Let's find the shear strain between [0001] and [11-20] at which the mean nearest-neighbour distance of Zr2Al3C4 (P6_3/mmc) hits 2.1082 Å, within 0.0010 Å. We use UPET with PET-MAD-S 1.6 for each run. The settings we can run are 0, +1.5, +3 and +4.5 %, and those are the only ones available to us.

At +4.5 %, our first calculation comes out at 2.0965 Å.

Starting at the edge of the available settings gave a value below what we want. Nothing lies past that edge, so the search can only continue inward, with +1.5 %. That run gives 2.1061 Å.

The last step helped but didn't go far enough. At 0 %, further along, we get 2.1112 Å.

No setting hits the target here. The neighbours 0 % and +1.5 % bracket 2.1082 Å, yet both miss by more than the tolerance. The nearest result comes from +1.5 %, at 2.1061 Å, and a straight line between the two puts the crossing near +0.9 %.